**Which of the crystals that contain indium meets a band gap target**

Question: which of 11 crystals that contain indium has a band gap of 0.9 eV, within 0.1 eV? The band gap is calculated for one candidate at a time with evGW0@r2SCAN in VASP 6.6.1. The crystal structures were relaxed beforehand with r2SCAN. Known in advance for all candidates: the mean atomic mass.

```
candidate          mean atomic mass (u)
In2O3 (C2/m)                      55.53
GaIn2Ag3S6 (C2/m)                 67.94
In3As2P (I-4m2)                   87.55
GaIn6P7 (R3)                      69.68
GaIn2AsP2 (Cm)                    72.71
GaInN2 (R-3m)                     53.14
YSc2InN4 (C2/m)                   43.71
LiInS2 (I-42d)                    46.47
InCuSi2O6 (R3)                    33.05
NbInO4 (P2/c)                     45.29
Ga3In2As5 (Imm2)                  81.34
```

The choice of candidate relies on earlier results for crystals that contain indium, in which a higher mean atomic mass mostly came with a smaller band gap.

The first candidate, In3As2P, gives 0.6 eV. Being below the target, this result points to a crystal with a lower mean atomic mass. Ga3In2As5, whose mean atomic mass is 81.34 u, gives 0.9 eV. The target was 0.9 eV, and this crystal meets it. Search stopped after two runs.